The maximum zone-centre phonon frequency without LO shift of 11 crystals that contain silicon is computed candidate by candidate at the PET-MAD-S 1.6 level in UPET 0.3.1 until a value of 923 cm⁻¹ within 20 cm⁻¹ is obtained. Known values of the mean atomic mass are given for all candidates in the following table.

```json
[
  {"candidate": "HfW2MoSi5", "structure": "Cm", "mean atomic mass (u)": 86.9},
  {"candidate": "Al4SiC2", "structure": "R3m", "mean atomic mass (u)": 22.9},
  {"candidate": "Pd4SiSn3", "structure": "R3", "mean atomic mass (u)": 101.2},
  {"candidate": "LaNbSi2", "structure": "Pmn2_1", "mean atomic mass (u)": 72.0},
  {"candidate": "HfSi2Ge3N8", "structure": "C2", "mean atomic mass (u)": 40.3},
  {"candidate": "PdPt3Si3Ge", "structure": "Pm", "mean atomic mass (u)": 106.1},
  {"candidate": "Hf2CuAuSi4", "structure": "P-4m2", "mean atomic mass (u)": 91.2},
  {"candidate": "Ti3AlSi2", "structure": "P6_3/mmc", "mean atomic mass (u)": 37.8},
  {"candidate": "SiO2", "structure": "P4_2/mnm", "mean atomic mass (u)": 20.0},
  {"candidate": "NbWSi4", "structure": "C2/m", "mean atomic mass (u)": 64.8},
  {"candidate": "Au2SiPbS4", "structure": "I222", "mean atomic mass (u)": 94.7}
]
```

Among crystals that contain silicon, a lower maximum zone-centre phonon frequency without LO shift has mostly been found together with a higher mean atomic mass in earlier work. The selection is guided accordingly.

Calculation of the first candidate, LaNbSi2, gives 342 cm⁻¹. The value falls short of the target, so a candidate with a lower mean atomic mass is chosen. For SiO2 (20.0 u), 931 cm⁻¹ is obtained. The target of 923 cm⁻¹ is thus met by this crystal, and no further candidates were examined.